MoTeS (R3m): choice of pressure for a target maximum zone-centre phonon frequency without LO shift

This entry looks for the pressure at which MoTeS (R3m) has a maximum zone-centre phonon frequency without LO shift of 425 cm⁻¹, within 1 cm⁻¹. The runs use PBE+D3(BJ) in VASP 6.6.1. The choice of setting is limited to 0, 1, 2 and 4 GPa.

Starting at 0 GPa gives a value of 414 cm⁻¹. The search began at the end of the range. That first value was too low. So the remaining settings all lie on one side. Next comes 1 GPa, which gives 417 cm⁻¹. The next setting comes from a straight line through the last two runs, which gives about 3.7 GPa. The nearest available choice is 4 GPa. The run there gives 426 cm⁻¹. The result meets the target within the tolerance. No further runs are needed.